Here I looked for the pressure that gives BaSrNb2O6 (P4/mmm) a density of 6.20 g/cm³, allowing a deviation of 0.03 g/cm³. All runs used SevenNet-0 in SevenNet. One thing to be aware of is that the setting cannot be varied freely. Runs are possible at 0, 5, 10 and 20 GPa and at no other values.

At 0 GPa, the starting point, the result is 6.01 g/cm³.

The current result is too low, and pressure raises the density. Putting those two together, the next setting to try was 5 GPa. It gave 6.18 g/cm³.

That is within the tolerance, so the search stops here.